Calculations with PBEsol, run in VASP, were set up to find the share of Mo replaced by Ta at which the lattice parameter a of Mo (bcc) reached 3.164 Å, give or take 0.007 Å. Only a fixed set of settings was available for the simulations: 0, 25, 50, 75 and 100 %.

The initial run was made at 50 % and gave 3.197 Å. Too high, and with only one point the direction was unknown. A second run at 0 % gave 3.132 Å. Fitting a straight line to the last two runs gave an estimate of about 25 %. The closest available setting was 25 %, and it yielded 3.163 Å. This matched 3.164 Å closely enough, and the search was complete.